At what biaxial strain in its plane does the work function of TaS2 (single layer) reach 5.91 eV, within 0.01 eV? To be settled by PBEsol calculations in VASP. Calculations are limited to the settings -2.4, -1.2, 0, +1.2 and +2.4 %.

Starting at 0 % gives 5.95 eV. Result above target, direction not yet known. A further run at +2.4 % gives 6.02 eV. From a linear estimate the target lies at about -1.4 %. The run at -1.2 %, as near as is available, gives 5.91 eV. 5.91 eV at -1.2 % meets the target of 5.91 eV. Done in three runs.